We look for the biaxial strain in the (001) plane that gives Ba2HfTiO6 (Amm2) a minimum direct gap of 5.127 eV, to within 0.007 eV, using GLLB-SC in GPAW 26.7.0. The structures come from an earlier relaxation with PBEsol, a different method from the one used here. We can run the calculations only at -2, -1, 0, +1 and +2 %.

First run at 0 %: 5.187 eV.

The result lies above the target. To find out which way to go, we run at +1 % and get 5.130 eV.

The value is close enough to 5.127 eV, so the search closes after two runs.